The aim is to find the share of Si replaced by Ti that brings the density of SiC (zinc blende) to 3.72 g/cm³, with a tolerance of 0.03 g/cm³. Runs were done with PBEsol in VASP. Runs can only be performed at the following settings: 0, 25, 50, 75 and 100 %.

The initial run was done at 50 % and yields 3.57 g/cm³. Because the value lies below the target and the direction is unknown after one run, a run at 25 % followed. It gives 3.40 g/cm³. A linear estimate from the last two runs puts the target at about 72 %. The closest setting available, 75 %, was used and gives 3.72 g/cm³. The target is reached at 75 %, where 3.72 g/cm³ is obtained. This took three runs.